The aim of this part is to find the biaxial strain in the (001) plane at which the mean nearest-neighbour distance of TaNb2B2 (P4/mbm) reaches 2.28 Å, to within 0.01 Å, using PBE calculations in VASP. Only the settings 0, +1.5, +3 and +4.5 % were available for the runs.

Starting at 0 %, the calculation returns 2.24 Å. It is known that stretching a crystal usually moves its atoms apart. As the current value was too low, this pointed towards +1.5 %, and that run returned 2.26 Å. The last two runs give a straight line that meets the target at roughly +3.0 %, and the run at the closest available setting, +3 %, gives 2.28 Å. Since this result lies within the tolerance, the search was complete after three runs.